**Finding the share of Te replaced by Se that gives FeTe2 (Pnnm) a chosen lattice parameter a**

The aim is to find the share of Te replaced by Se that brings the lattice parameter a of FeTe2 (Pnnm) to 5.1332 Å, to within 0.0200 Å. Calculations use r2SCAN in the unnamed plane-wave code. Any run has to use one of 0, 25, 50, 75 and 100 %.

We start at 75 % and obtain 4.9117 Å. That is too low, and one run does not show which way to go, so a second run follows at 100 %. It gives 4.7831 Å. Drawing a straight line through the last two points puts the target near 32 %. We run the closest available setting, 25 %, and get 5.1401 Å. This lies within the tolerance of the target, so the search ends after three runs.